Problem: at which pressure does the lattice parameter c of MoC (P6_3/mmc) reach 11.1854 Å, within 0.0040 Å? Calculations with LDA in VASP 6.6.1 answer this. Runs can be done only at 0, 4, 8 and 12 GPa.

Starting at 0 GPa, the result is 11.2687 Å. Known from physics: pressure usually shortens the lattice parameters. With the current value too high, the search moves to 8 GPa and obtains 11.2113 Å. Next comes 12 GPa, the available setting nearest to 11.6 GPa, where a straight line through the last two runs reaches the target. It gives 11.1842 Å. That result is close enough to the target of 11.1854 Å, and the search stops after three runs.